### Step by step: reaching a chosen density of states near the Fermi level in Fe3Ni3Si2 (Pmmm) by changing the biaxial strain in the (100) plane

Our question is simple to state: what biaxial strain in the (100) plane brings the density of states near the Fermi level of Fe3Ni3Si2 (Pmmm) to 0.848 states/eV per atom, to within 0.007 states/eV per atom? Calculations with LDA in VASP 6.6.1 will tell us. The geometry of each crystal comes from an earlier relaxation with PBE, a separate method. Runs are available at -2, -1, 0, +1 and +2 % and at no other settings.

A first calculation at +2 % yields 0.697 states/eV per atom. The value from the first run, made at the end of the range, is too low. The remaining settings all lie on one side, so +1 % comes next. It yields 0.730 states/eV per atom. From a linear estimate through the last two runs we get about -2.6 %, so we run at the nearest available setting, -2 %. It gives 0.844 states/eV per atom. This is within the tolerance of the target, so the search ends here after three runs.